### Al4Bi2O9 (Pbam): finding the biaxial strain in the (001) plane for a given minimum direct gap

For Al4Bi2O9 (Pbam), which biaxial strain in the (001) plane gives a minimum direct gap of 2.73 eV, within 0.01 eV? Each run is a PBEsol calculation in VASP. The calculations can be done at -2, -1, 0, +1 and +2 % and at no other setting.

First run: 0 %, giving 2.68 eV.

A second run is needed to find the direction, since the value is too low. At +1 % it gives 2.73 eV. The result is close enough to the target 2.73 eV. No further run is needed.